Which of the crystals that contain palladium has the volume per atom we are after?

This example shows how to search 11 crystals that contain palladium for a volume per atom of 11.93 Å³, to within 0.40 Å³, by calculating the volume per atom of one candidate at a time with PBE in VASP.

The following table gives the mean atomic mass of each candidate. These values are already known.

```
candidate           mean atomic mass (u)
HfPd4Si (Pmmn)                    105.38
Cu3Pd (P4/mmm)                     74.26
Mn2Ni3Pd3 (P-4m2)                  75.65
Pd6BiSb3Se4 (Cm)                  109.19
MnFeNi5Pd (Amm2)                   63.83
TiPd (Pmma)                        77.14
ZrCr2Pd9 (I4/mmm)                  96.08
MnFe4Pd2Pt (Pmmm)                  85.78
Pd2BiAsBr2 (P2_1)                 109.42
Fe7Co3NiPd3 (P4mm)                 67.55
SrPd2Ge2 (I4/mmm)                  89.14
```

A helpful pattern from earlier results on crystals that contain palladium is that a higher mean atomic mass usually comes with a larger volume per atom. We follow it when choosing.

The first candidate is Cu3Pd. Its volume per atom comes out as 12.89 Å³. That is too high, so we pick a crystal with a lower mean atomic mass: Fe7Co3NiPd3, whose mean atomic mass is 67.55 u. It gives 12.50 Å³. We are above the target, so we go to MnFeNi5Pd, whose mean atomic mass is lower at 63.83 u. This gives 11.90 Å³. That is close enough to the target of 11.93 Å³, so the search ends with this crystal.